Films that contain zinc: picking one by its band gap

Which of these 10 films that contain zinc has a band gap of 0.38 eV, within 0.08 eV? We find out by running PBE in GPAW 26.7.0 on one candidate at a time. From earlier calculations we already have the mean nearest-neighbour distance of each candidate, and we put them in a table.

| candidate | crystal structure | film | mean nearest-neighbour distance (Å) |
|---|---|---|---|
| ZnSnAsP(010) | Cc | 4.1 Å | 2.4163 |
| ZnPd3(0001) | P6_3/mmc | 6.8 Å | 2.7302 |
| ZnGeSeC(11-20) | R3m | 7.1 Å | 2.0752 |
| ZnCd2TeSe2(11-20) | P3m1 | 4.4 Å | 2.5383 |
| YZnAsO(100) | P4/nmm | 4.0 Å | 2.2769 |
| Zn2NiCu(110) | – | 8 Å, Ni at the surface | 2.5202 |
| ZnCdSe2(11-20) | P3m1 | 10.5 Å | 2.4988 |
| Ca2ZnPt(010) | Amm2 | 6.3 Å | 2.7558 |
| NaZnSb(100) | P4/nmm | 4.5 Å | 2.7947 |
| ZnSO4(100) | I-4 | 5.0 Å | 1.5574 |

If we look at earlier results for films that contain zinc, a larger mean nearest-neighbour distance mostly comes with a smaller band gap. We choose the next candidate with that in mind. We try YZnAsO(100) first and find 1.01 eV. Since we're above the target, we try ZnCdSe2(11-20), with its larger mean nearest-neighbour distance of 2.4988 Å. It gives 1.52 eV. Here ZnCdSe2(11-20) pulls us away from the target, contrary to what mean nearest-neighbour distance suggests. So mean nearest-neighbour distance is not all that matters, and we continue. Since we're above the target, we try NaZnSb(100), with its larger mean nearest-neighbour distance of 2.7947 Å. It gives 0.37 eV. This crystal fits 0.38 eV, and the search ends here after three runs.